The aim is to find which of 12 crystals of three elements has a shear modulus of 79 GPa, within 3 GPa. The shear modulus is calculated with SevenNet-0+D3(BJ) in SevenNet, one candidate at a time.

The table below lists the volume per atom of each candidate, taken from earlier calculations.

```
candidate         volume per atom (Å³)
In2TeSe (P-3m1)                   32.6
Al3Ga4As7 (P1)                    22.8
CdHg4S5 (I-4m2)                   25.9
MgSn5O6 (P4mm)                    17.5
MgHgTe2 (P3m1)                    34.1
Zn4TeSe3 (P3m1)                   24.1
Sc3Al2N5 (C2/m)                   10.2
Al4BiSb3 (P-4m2)                  29.9
Ga3InSe4 (Cm)                     26.0
TaNbP2 (Imm2)                     15.6
ZrHfO4 (I-4m2)                    14.4
ThCaBr6 (Pmma)                    28.8
```

In earlier results for crystals of three elements, those with a larger volume per atom mostly had a lower shear modulus. The search relies on this trend when choosing candidates.

Starting with Zn4TeSe3, the search obtains a shear modulus of 19 GPa.

The result lies below the target, so the search turns to Sc3Al2N5, whose volume per atom of 10.2 Å³ is smaller. Its calculated value is 128 GPa.

A linear estimate from the last two results suggests a volume per atom of roughly 16.4 Å³. The closest remaining candidate is TaNbP2 (15.6 Å³), which yields 79 GPa.

Since this result is within the tolerance of the target value, the search among the candidates is complete.